The aim here is to find the biaxial strain in the (001) plane at which BaSrHfTiO6 (Pmm2) has a minimum direct gap of 2.89 eV, to within 0.01 eV, using PBEsol in Quantum ESPRESSO. The crystal structures had been relaxed beforehand with LDA. We can run calculations at -4.5, -3, -1.5 and 0 %, and at no other settings.

At −3 %, the starting point, the result is 2.81 eV.

Since the result is too low and the direction is not yet known, a second run at 0 % is needed. It yields 2.65 eV.

A linear estimate from the last two results puts the target near −4.5 %. We therefore run at −4.5 %, the closest available setting, and obtain 2.89 eV.

The result falls within the tolerance, which completes the search in three runs.